### Screening crystals that contain arsenic by band gap

There are 10 crystals that contain arsenic to choose from. We want one with a band gap of 0.339 eV, give or take 0.030 eV. We calculate one candidate at a time with WC in Quantum ESPRESSO. Before these calculations, the structures had been relaxed with a different method, r2SCAN. We already know the mean atomic mass for all candidates. The table shows these values.

| candidate | structure | mean atomic mass (u) |
|---|---|---|
| Al3SbAsP | P3m1 | 51.43 |
| BaCuRuAs2 | I-4m2 | 90.36 |
| TaNb3As2P2 | C2 | 83.93 |
| La2AsO2 | I4/mmm | 76.95 |
| GaAlAs2 | P3m1 | 61.64 |
| AlIn2AsP2 | P3m1 | 65.58 |
| Ga5As4P | Cm | 67.93 |
| In3SbAsP | P3m1 | 95.35 |
| Ga2InAs2P | Imm2 | 72.51 |
| Ca3Ag3AsP2 | P-6 | 64.52 |

Earlier results for crystals that contain arsenic show a trend. Those with a higher mean atomic mass mostly have a smaller band gap. I used this to choose the next candidate.

The search begins with Al3SbAsP. Its band gap is 0.470 eV.

This is too high. So we pick a crystal with a higher mean atomic mass: GaAlAs2, with 61.64 u. It gives 0.660 eV.

GaAlAs2 did not behave as expected. Its result is further from the target. This shows that mean atomic mass is not the only factor. We keep searching. Since the result is too high, we look for a higher mean atomic mass. La2AsO2 has 76.95 u. Its result is 0.000 eV.

Fitting a straight line to the last two results, we expect the target at a mean atomic mass of about 69.09 u. The best match left is Ga5As4P, with 67.93 u. This gives 0.574 eV.

A straight line through the last two results puts the target at a mean atomic mass of about 71.62 u. Of the crystals left, Ga2InAs2P comes closest, at 72.51 u. It gives 0.333 eV.

The value is close enough to 0.339 eV. This crystal is the answer.